This search looks for the biaxial strain in the (001) plane that gives SiGeO4 (Pmn2_1) an effective hole mass of 1.287 mₑ, within 0.006 mₑ. All runs use PBEsol in Quantum ESPRESSO 7.5. The available settings are 0, +0.8, +1.6 and +2.4 %. No others can be run.

First setting 0 %. The value comes out as 1.270 mₑ.

Run one was at an extreme setting. The value was below the target. Only one direction is left to search. +0.8 % was tried next. Result: 1.291 mₑ.

The value is within the tolerance. The target was 1.287 mₑ. Runs made: two runs.